Among 12 crystals that contain gallium, the task is to identify a crystal whose maximum zone-centre phonon frequency without LO shift equals 655 cm⁻¹ within 20 cm⁻¹. Each candidate in turn is calculated with SevenNet-0 in SevenNet 0.13.0.

The following table collects the bulk modulus of every candidate, taken from earlier calculations.

```
candidate   structure  bulk modulus (GPa)
ScGaN2           R-3m                 206
GaFeCo2          Cmmm                 171
GaIn2Sb3         Imm2                  37
LuGaAg2O4        C2/m                 122
LiGaSn2O6          R3                 133
LuGaO3           C2/m                 132
ScZnGaC2        P-4m2                 139
Al3Ga4InN8         Cm                 181
Ga5Sb2AsP2         Cm                  54
AlGaIn2Sb4         Cm                  39
Sc2GaN3         P-3m1                 205
MnGaFeAs         P2_1                  99
```

Earlier results for crystals that contain gallium indicate that a higher bulk modulus mostly goes together with a higher maximum zone-centre phonon frequency without LO shift. The choice of candidates was based on this.

The first calculation is made for ScZnGaC2 and gives 563 cm⁻¹. This is too low, so a crystal with a higher bulk modulus is tried next: GaFeCo2, whose bulk modulus is 171 GPa. It gives 248 cm⁻¹. Against the rule of thumb, GaFeCo2 lies further from the target than the previous candidate. Evidently the bulk modulus is not all that counts, and further candidates are considered. With the result too low, ScGaN2 is chosen next for its higher bulk modulus of 206 GPa. It gives 644 cm⁻¹. This crystal therefore meets the target of 655 cm⁻¹, and no further candidates need to be examined.